# Screening crystals of four elements for a wanted minimum direct gap

The aim is to find which of 11 crystals of four elements has a minimum direct gap of 4.272 eV, within 0.100 eV. The minimum direct gap is calculated for one candidate at a time with G0W0@PBE in VASP. Before these calculations, the structures were relaxed with a different method, PBE. The candidates and their known mean atomic masses are listed in the table.

| candidate | mean atomic mass (u) |
|---|---|
| Al2SiGeO7 (Cm) | 24.2 |
| AlInCu2O4 (P-3m1) | 41.6 |
| GaInBi2O6 (P-6m2) | 69.8 |
| YAl2InN4 (Pm) | 39.2 |
| Al2GaBN4 (Pm) | 23.8 |
| Mg2ZrTiS6 (R3) | 38.0 |
| Ba2TiSnO6 (P4mm) | 53.7 |
| MgSc2SiO6 (P-6m2) | 23.8 |
| Li2TaNbSe6 (R3) | 76.2 |
| ScAl2In3N6 (P31m) | 44.0 |
| BeCdSeS (P3m1) | 58.1 |

The choice was guided by earlier results for crystals of four elements, among which those with a higher mean atomic mass mostly have a smaller minimum direct gap.

Starting with GaInBi2O6, the calculated minimum direct gap is 2.633 eV. The result is below the target, so we choose a crystal with a lower mean atomic mass, namely Ba2TiSnO6 (53.7 u). It gives 4.230 eV. Ba2TiSnO6 meets the target with 4.230 eV, after two runs.